Dependence of the volume per atom of K4NaCl5 (C2/m) on biaxial strain in the (001) plane

The aim is to find the biaxial strain in the (001) plane for which K4NaCl5 (C2/m) has a volume per atom of 30.501 Å³, to within 0.080 Å³. Calculations with PBE, carried out in GPAW, serve this purpose. For this purpose, computations are limited to the values -2, -1, 0, +1 and +2 %.

The search begins at 0 %, where the result is 30.150 Å³. The result so far is too low. The relation that stretching a crystal usually gives it more volume determines the side on which the search continues, and the calculation at +2 % yields 30.939 Å³. According to a linear estimate from the last two runs, the target lies at about +0.9 %. The calculation is carried out at +1 %, the nearest available setting, and produces 30.542 Å³. This value lies within the tolerance, and the search concludes.